Using WC in SIESTA 5.4.2, we search for the strain along [001] under uniaxial stress at which the transverse strain of GaIn3Te2Se2 (F222) equals 0.173 %, give or take 0.040 %. Calculations are available only at -2, -1, +1 and +2 %, so the answer has to be one of these settings.

At +2 %, the starting point, the result is -0.383 %. The value so far is too low. Since a crystal that is stretched in one direction usually shrinks across it, the next setting to try is -1 %, which gives 0.182 %. That is close enough to 0.173 %, and the search stops after two runs.